The aim was to find the biaxial strain in the (001) plane for which Ti3VC2N2 (Cm) has a density of 5.96 g/cm³, to a tolerance of 0.01 g/cm³. Calculations were carried out with GFN1-xTB in tblite. Runs are available at -3.6, -2.4, -1.2 and 0 % and at no other settings.

An initial calculation at 0 % returned 5.72 g/cm³.

The current result was too low, and given that stretching a crystal usually lowers its density, the appropriate next setting was −2.4 %. This run returned 5.88 g/cm³.

The last two results, joined by a straight line, point to about −3.6 %. A calculation at the nearest available setting, −3.6 %, gave 5.96 g/cm³.

With this value inside the tolerance, the search was concluded.